Tuning the lattice parameter c of AlSiCN (P3m1) by share of Al replaced by In

The target is a lattice parameter c of 5.15 Å for AlSiCN (P3m1), with a tolerance of 0.02 Å. The setting varied is share of Al replaced by In, and each point is calculated with r2SCAN in VASP 6.6.1. Only 0, 33.3, 66.7 and 100 % can be used as settings for the runs.

The first run, at 0 %, gives 5.02 Å. At the end of the range, the first run fell short of the target. That leaves the settings on one side only. With 33.3 %, the result is 5.16 Å. This meets the target within the tolerance, which ends the search.